Using MACE with MACE-MPA-0, we search for the share of In replaced by Ga that gives In5Sb2As3 (Cm) a volume per atom of 32.149 Å³, accepting any result within 0.300 Å³ of this value. Within the present set of calculations, the setting can take only the values 0, 20, 60, 80 and 100 %, and values in between are not accessible.

The search opens with a run at 20 %, which gives 30.988 Å³. The first value is below the target, and to learn which direction to take, we perform a second run at 0 %, where the result is 32.206 Å³. The target of 32.149 Å³ is thus met within the tolerance, which concludes the search.